Calculations with PBEsol in Quantum ESPRESSO are used to determine the pressure at which the entropy at 298 K of Nb (bcc) equals 34.4 J/(K·mol of atoms), within 0.1 J/(K·mol of atoms). Calculations are available only at the following settings: 0, 2, 4, 6 and 8 GPa.

A first calculation at 0 GPa gives 35.6 J/(K·mol of atoms). The first run used the extreme setting at one end of the available range, and its value was already too high. Only settings on one side of it could therefore bring the value down, and the next run used 4 GPa, which gave 34.7 J/(K·mol of atoms).

The linear estimate from the last two runs is about 5.3 GPa. The run is made at 6 GPa, the nearest available setting, and gives 34.4 J/(K·mol of atoms). The result agrees with the target of 34.4 J/(K·mol of atoms) within the tolerance, so no further runs were made.

The runs described above are given in the table below in chronological order.

```
pressure (GPa)  entropy at 298 K (J/(K·mol of atoms))
0                                                35.6
4                                                34.7
6                                                34.4
```